Tuning the lattice parameter a of Ta6NbC7 (R-3m) by pressure

Which pressure gives Ta6NbC7 (R-3m) a lattice parameter a of 3.120 Å within 0.002 Å? Calculations with PBEsol in VASP 6.6.1 answer this. No settings other than 0, 3, 6, 9 and 12 GPa can be run.

The search begins at 0 GPa, with a result of 3.143 Å. The search moves to 6 GPa, because the value is too high and pressure usually shortens the lattice parameters. The result there is 3.125 Å.

A linear estimate from the last two points gives about 7.7 GPa. The closest setting available, 9 GPa, gives 3.117 Å. No available setting reaches the target of 3.120 Å within the tolerance. The target lies between the results at the neighbouring settings 6 GPa and 9 GPa, but neither is close enough. The closest is 9 GPa, with 3.117 Å. A straight line between the two results reaches 3.120 Å at about 7.9 GPa.

Below is a list of all runs, from first to last.

```
pressure (GPa)  a (Å)
0               3.143
6               3.125
9               3.117
```